## Tuning the minimum direct gap of InP (wurtzite) by thickness of a film with (10-10) faces

For InP (wurtzite), the question is which thickness of a film with (10-10) faces gives a minimum direct gap of 1.76 eV within 0.05 eV. Each run is an HSE06@PBE calculation in GPAW 26.7.0. The geometries were relaxed with PBE prior to these calculations. Calculations are available only at 3.6, 7.3, 10.9 and 14.6 Å.

At 10.9 Å, the starting point, the result is 1.54 eV. The value lies below the target, and a probe at 14.6 Å follows to find the direction. It returns 1.43 eV. The change moved away from the target. A run on the other side, at 3.6 Å, gives 2.33 eV. Runs at 3.6 Å and 10.9 Å bracket the target. A run at 7.3 Å gives 1.74 eV. The result meets the target of 1.76 eV within the tolerance. The search is complete.